**A search of crystals with the cubic perovskite structure for a chosen minimum direct gap**

The question is which of 16 crystals with the cubic perovskite structure has a minimum direct gap of 2.26 eV, within 0.08 eV. The minimum direct gap is calculated with PBEsol in FLEUR MaX-R8.1, one candidate at a time. All structures were first relaxed with r2SCAN, and the properties were then calculated on those geometries.

For each candidate, the table gives the mean atomic mass, which is known in advance.

```
candidate  mean atomic mass (u)
AlBiO3                    56.79
KGeI3                     98.49
SnPbO3                    74.78
NaPbI3                   122.18
BaLiF3                    40.25
SrGeO3                    41.65
BaSiO3                    42.68
RbCdBr3                   87.52
CsCdBr3                   97.01
RbGeI3                   107.76
SrSnO3                    50.87
LiNbO3                    29.57
ScAlO3                    23.99
RbPbBr3                  106.48
CsPbBr3                  115.96
KPbBr3                    97.20
```

Earlier results for crystals with the cubic perovskite structure point to a tendency for the minimum direct gap to be smaller when the mean atomic mass is higher, and the search makes use of this. Starting with RbGeI3, the calculation gives 0.45 eV. The value is too low, which points to a lower mean atomic mass. The next choice, AlBiO3 at 56.79 u, yields 1.91 eV. By a linear estimate from the last two results, the target corresponds to a mean atomic mass near 44.57 u. The closest remaining candidate is BaSiO3 (42.68 u), which yields 1.58 eV. For BaSiO3 the result departed from the target against expectation, showing that the mean atomic mass is only part of the picture. The search carries on from here. To bring the result up, a crystal with a lower mean atomic mass is needed, and ScAlO3, with a mean atomic mass of 23.99 u, gives 2.27 eV. This meets the target of 2.26 eV within the tolerance, so this crystal is the match, after four runs.